Exercise: the volume per atom of Zr4CN3 (Cmmm) as a function of the strain along [001] under uniaxial stress

For Zr4CN3 (Cmmm), we look for the strain along [001] under uniaxial stress at which the volume per atom comes to 11.67 Å³, allowing a deviation of 0.01 Å³. Each run uses LDA in CP2K. Calculations are available only at the following settings: -2, -1, 0, +1 and +2 %.

A first calculation at 0 % returns 11.79 Å³. The value so far is too high. Because stretching a crystal usually gives it more volume, the next setting should lie on the side this indicates, so we try -1 %. It gives 11.73 Å³. From a linear estimate based on the last two results, the target lies near -2.0 %. At -2 %, the closest setting, the result is 11.67 Å³. We have reached the target of 11.67 Å³ within the tolerance, so we stop.

The table below lists every run described above, in the order in which it was made.

```
strain (%)  volume per atom (Å³)
0                          11.79
-1                         11.73
-2                         11.67
```